### Locating the strain along [11-20] under uniaxial stress at which Ga3InSe2S2 (P3m1) attains a required minimum direct gap

We sought the strain along [11-20] under uniaxial stress at which the minimum direct gap of Ga3InSe2S2 (P3m1) reaches 1.395 eV, within 0.010 eV, using HSE06@PBE calculations in GPAW. The crystal structures had previously been relaxed with PBE+D3(BJ). Runs are available at -1, 0, +1 and +2 % and at no other settings.

A calculation at 0 % gives a value of 1.572 eV. This is too high, and since a single run does not indicate which direction to take, a second run was performed at +1 %. It gives 1.484 eV. A straight line through the last two runs reaches the target at about +2.0 %. The nearest available setting is +2 %, which gives 1.394 eV. This meets the target within the tolerance, and the search is therefore complete.

The runs discussed in this section are tabulated below in order of execution.

| strain (%) | minimum direct gap (eV) |
|---|---|
| 0 | 1.572 |
| 1 | 1.484 |
| 2 | 1.394 |